Here the question is which of 10 crystals of three elements reaches a minimum direct gap of 5.504 eV within 0.200 eV, answered by calculating one candidate at a time with HSE06@PBE in GPAW 26.7.0. All crystal structures were relaxed beforehand with PBEsol.

Each candidate's mean atomic mass, known before the search, is shown below.

| candidate | mean atomic mass (u) |
|---|---|
| Li8ZrO6 (R-3) | 16 |
| Cs5RbBr6 (P-3m1) | 102 |
| GaInS3 (R3c) | 56 |
| In6MoO12 (R-3) | 51 |
| Al5In3Sb8 (Cm) | 91 |
| LuBS3 (R-3c) | 56 |
| ZnBe3O4 (Pm) | 20 |
| Cd5SeS4 (Cm) | 77 |
| LiBF4 (P-43m) | 16 |
| Hf2SiN4 (Cc) | 63 |

For crystals of three elements, earlier results indicate that the minimum direct gap is mostly smaller where the mean atomic mass is higher. This relation was used to choose candidates.

1. For LuBS3, the first candidate, the result is 3.618 eV.
2. Below target. Next is In6MoO12, chosen for its lower mean atomic mass (51 u), with the result 3.736 eV.
3. Since the value falls short, a candidate with a lower mean atomic mass comes next. That is ZnBe3O4 (20 u), which gives 5.704 eV.

For ZnBe3O4, the value of 5.704 eV agrees with 5.504 eV within the tolerance.